The question was which of 11 single layers that contain selenium would reach an electron affinity of 4.43 eV, to within 0.07 eV. To answer it, the electron affinity was calculated for one candidate after another with PBEsol, using GPAW. For the geometry, structures that had previously been relaxed with PBE were used. Before the search, the band gap of each candidate was collected from earlier calculations:

```json
[
  {"candidate": "WSe2", "band gap (eV)": 1.561},
  {"candidate": "GaSb3Te4Se2", "band gap (eV)": 0.559},
  {"candidate": "HfSe2", "band gap (eV)": 0.502},
  {"candidate": "As4SeS5", "band gap (eV)": 2.246},
  {"candidate": "TiSn3SeS7", "band gap (eV)": 0.475},
  {"candidate": "GeBiSbTe3Se", "band gap (eV)": 0.697},
  {"candidate": "BiSb3Se6", "band gap (eV)": 0.514},
  {"candidate": "As2Se2S", "band gap (eV)": 1.983},
  {"candidate": "MoSe2", "band gap (eV)": 1.425},
  {"candidate": "HfSeS", "band gap (eV)": 0.608},
  {"candidate": "ZrHf2SeS5", "band gap (eV)": 0.927}
]
```

Among single layers that contain selenium, a larger band gap had mostly come with a smaller electron affinity in earlier results, so this trend was followed when picking candidates. For the first candidate, As4SeS5, the electron affinity was 3.45 eV. This was too low, so a crystal with a smaller band gap was chosen next: MoSe2, whose band gap was 1.425 eV. It gave 3.96 eV. From a straight line through the last two results, the target corresponded to a band gap of about 0.668 eV. Among the candidates left, GeBiSbTe3Se was nearest at 0.697 eV. Its result was 4.43 eV. This was the crystal that was being looked for, so the search ended.